This entry records a search for the biaxial strain in the (110) plane at which Fe6CoPt (P4/mmm) attains an in-plane stress of -3.4 GPa to within 0.6 GPa, using EAM in LAMMPS. Calculations for this entry are available only at -3, -1.5, +1.5 and +3 %.

The opening run is made at +3 % and comes out at 6.2 GPa. So far the result is too high. It is known that more stretching needs more tensile stress, so -1.5 % is the natural next step, and it gives -3.1 GPa. The value is close enough to the target of -3.4 GPa, which ends the search after two runs.